The task was to find the pressure at which the density of CuI (zinc blende) reached 5.94 g/cm³, within 0.06 g/cm³. This was answered with calculations using PBE in the unnamed code. The available settings were -2, -1, 0, 0.9, 2.1, 4.5, 9, 15, 22.5 and 30 GPa, and no runs were made at other values.

A first run was made at 0 GPa. It gave 5.63 g/cm³. Because pressure raises the density, a value that was too low pointed towards 9 GPa. The run at 9 GPa gave 6.57 g/cm³. A straight line through the last two runs reached the target at about 2.97 GPa. The nearest available setting was 2.1 GPa, which gave 5.91 g/cm³. This was close enough to the target, and we stopped the search at that point.

All runs made so far are collected in the following table in the order they were carried out.

| pressure (GPa) | density (g/cm³) |
|---|---|
| 0 | 5.63 |
| 9 | 6.57 |
| 2.1 | 5.91 |